Task: find the biaxial strain in the (001) plane at which SrTi2PbO6 (P4/mmm) has a volume per atom of 12.171 Å³ ± 0.020 Å³, using PBEsol in VASP. The available settings are 0, +0.75, +1.5 and +2.25 %, and no others.

Starting point: 0 %, giving 11.943 Å³.

The current result is too low. Because stretching a crystal usually gives it more volume, the step goes to +1.5 %. It gives 12.182 Å³.

The target is met at +1.5 %, with 12.182 Å³, after two runs in total.

For exactly 12.171 Å³, interpolation between the runs suggests about +1.431 %.